Among 12 films that contain bromine, one with an electron affinity of 2.63 eV is wanted. Results within 0.10 eV count as a match. The electron affinity comes from r2SCAN calculations in VASP, done for one candidate after another.

The next table shows one value per candidate. It is the band gap, taken from earlier calculations.

\begin{tabular}{lrrr}
\hline
candidate & crystal structure & film & band gap (eV) \\
\hline
CsAuBr3(100) & I4/mmm & 7.6 Å & 1.63 \\
RbBr(110) & rock salt & 7.4 Å & 4.27 \\
KAgBr2(10-10) & P-3m1 & 3.7 Å & 2.86 \\
CuBr(110) & zinc blende & 10.1 Å & 1.40 \\
Cs2MgCdBr6(10-10) & P-3m1 & 13.1 Å & 4.05 \\
SrBrF(100) & P4/nmm & 4.2 Å & 5.47 \\
Rb2SiI5Br(100) & I4mm & 3.9 Å & 1.35 \\
Cs2SeBr6(111) & Fm-3m & 12.3 Å & 2.28 \\
K2HBrO(100) & P2\_1/m & 12.6 Å & 4.01 \\
BaBr2(001) & Pnma & 4.9 Å & 5.64 \\
AgBr(001) & rock salt & 14.2 Å & 1.33 \\
Si3Br(111) & – & 9 Å, H-capped, Br at the surface & 1.10 \\
\hline
\end{tabular}

The choice of candidate follows earlier results. For films that contain bromine, the electron affinity mostly falls as the band gap rises.

For the first run, I chose Si3Br(111). Its calculated electron affinity is 4.42 eV. The last result is above the target. So I looked for a larger band gap. KAgBr2(10-10) has a band gap of 2.86 eV and gives 2.70 eV. The target is met by KAgBr2(10-10), with 2.70 eV. It took two runs to get there.